At what share of Se replaced by S does the lattice parameter b of GeSe (single layer) come to 4.069 Å, within 0.001 Å? To find out, we ran PBEsol calculations in VASP at several settings. The settings open to us are 0, 25, 50 and 75 %, and no runs are possible in between.

The search begins at 50 %, where the value is 4.064 Å. The value is too low, and one run cannot show which direction helps, so we add a run at 0 %, giving 4.076 Å. A straight line through the last two runs reaches the target at about 29 %. The nearest available setting is 25 %, and it gives 4.069 Å. This lies within the tolerance of the target, so the search ends here, after three runs.